Finding a crystal with a chosen lattice parameter a among crystals of space group Pmmm that contain selenium

This section records a search among 10 crystals of space group Pmmm that contain selenium for one with a lattice parameter a of 4.32 Å, with a tolerance of 0.02 Å. Candidates are calculated one after another with PBEsol using the unnamed plane-wave code.

For every candidate, the mean atomic mass is known in advance:

```
candidate    mean atomic mass (u)
Cd4Se3S                        90
AlInSe2                        75
Ge4Se3S                        70
Ca3SnSe4                       69
Ge2Pb2Te3Se                   128
Ca3GeSe4                       64
Sn4Se3S                        93
Sn2Pb2Te3Se                   139
Ca3PbSe4                       80
Cd2Pb2Te3Se                   138
```

Among crystals of space group Pmmm that contain selenium, a higher mean atomic mass has mostly gone with a larger lattice parameter a in earlier results, and the choice of candidates is guided by this. The first calculation, for Cd4Se3S, yields 3.93 Å. Since the result falls short of the target, Sn2Pb2Te3Se is chosen next for its higher mean atomic mass of 139 u. Its value is 4.44 Å. Joining the last two results by a straight line gives a mean atomic mass of about 127 u for the target. Ge2Pb2Te3Se, with 128 u, is the closest of those remaining and gives 4.31 Å. The search therefore ends here, after three runs, with this crystal as the answer.